For SnPb2Se3 (Pmmm), the pressure is varied until the mean nearest-neighbour distance comes within 0.01 Å of 3.14 Å, with each setting calculated in VASP 6.6.1 at the PBEsol level. The available settings are limited to 0, 1.5, 3 and 4.5 GPa, and no runs are possible at other values.

The search is started at 0 GPa, where 3.16 Å is found.
The next setting is 1.5 GPa, since the value so far is too high and pressure usually brings the atoms closer together. The run with 1.5 GPa returns 3.13 Å.
The search therefore ends, the target of 3.14 Å having been reached within the tolerance after two runs.